### Searching crystals that contain zirconium for a given formation energy

Question: which of 12 crystals that contain zirconium has a formation energy of −3.599 eV/atom, within 0.100 eV/atom? We calculate the formation energy with r2SCAN in the unnamed plane-wave code, one candidate at a time. From earlier calculations, the volume per atom of each candidate is already known:

```
candidate     structure  volume per atom (Å³)
Zr3Au4              R-3                 19.58
Ba2SrZr2SnO9       Cmmm                 14.39
ZrNbGe2O6          Pmm2                 13.67
ZrHfGe2O8            Cm                 12.63
Ba2ZrTiO6        P4/mmm                 13.78
ZrTi3Re8           P3m1                 16.44
MgZr2PbS6          Pmm2                 28.20
ZrRuSi             Pnma                 16.12
ZrTiSi2            Cmmm                 16.26
ZrHfAsC          P4/mmm                 16.54
ZrSe2            P2_1/c                 23.83
Zr2HfTiO8          Amm2                 10.92
```

Among crystals that contain zirconium, a larger volume per atom has mostly gone with a higher formation energy in earlier results, so the search uses that.

We start with MgZr2PbS6, which gives −1.373 eV/atom. Too high, so we go to a smaller volume per atom: Zr3Au4 (19.58 Å³), which gives −0.561 eV/atom. Zr3Au4 moves us away from the target instead of toward it. The volume per atom alone does not settle it. We go on searching. Since that is too high, we pick a crystal with a smaller volume per atom, namely ZrHfGe2O8 at 12.63 Å³. It gives −2.690 eV/atom. Since that is too high, we pick a crystal with a smaller volume per atom, namely Zr2HfTiO8 at 10.92 Å³. It gives −3.569 eV/atom. That matches the target of −3.599 eV/atom, so this crystal is the one, found after four runs.